This search looks for the biaxial strain in the (0001) plane that brings the mean nearest-neighbour distance of GaAlAs2 (P3m1) to 2.4728 Å. A deviation of up to 0.0020 Å is accepted. All runs use AM05 in VASP. The set of possible settings was limited to -2, -1, 0, +1 and +2 %.

The first run, at 0 %, gives 2.4558 Å. The value obtained so far is too low. Since stretching a crystal usually moves its atoms apart, the search moves to +1 %. This run gives 2.4692 Å. The last step went the right way but not far enough. The next run is at +2 %, further on. It gives 2.4738 Å. The result is within the tolerance. No further runs are needed.

For reference, every run from this screening is given below. The rows follow the order of execution.

| strain (%) | mean nearest-neighbour distance (Å) |
|---|---|
| 0 | 2.4558 |
| 1 | 2.4692 |
| 2 | 2.4738 |